The question is which of 11 crystals of space group Pm has a formation energy of -1.01 eV/atom, within 0.02 eV/atom. The formation energy is calculated for one candidate at a time with PBE+D3(BJ) in GPAW. Earlier calculations already give the volume per atom for every candidate, as listed here:

```
candidate	volume per atom (Å³)
Nb2W2SeS7	18.3
TiRe2WTe8	24.0
NbMo3Se5S3	19.1
AlInTeSe	29.5
W2Mo2Te5SeS2	21.9
NbMoS4	17.6
GaIn3Se4	27.9
W4SeS7	17.7
NbW3Se5S3	19.2
AlGa2In5Te3Se5	29.6
W4Te3S5	19.9
```

In earlier results for crystals of space group Pm, those with a larger volume per atom have mostly had a higher formation energy as well, and this guides the choice here.

Starting with AlGa2In5Te3Se5, the calculation gives -0.40 eV/atom. That is too high, so the next candidate should have a volume per atom that is smaller: W4Te3S5, with 19.9 Å³. It gives -0.58 eV/atom. As the result lies above the target, the search continues with NbMoS4, where the volume per atom is smaller at 17.6 Å³, and obtains -1.10 eV/atom. Being too low, this calls for a candidate with a volume per atom that is larger. NbMo3Se5S3, at 19.1 Å³, gives -0.84 eV/atom. A linear estimate from the last two results points to a volume per atom of roughly 18.1 Å³. The nearest remaining crystal is Nb2W2SeS7 (18.3 Å³), and its result is -1.02 eV/atom. That matches the target of -1.01 eV/atom, and the search ends after five runs.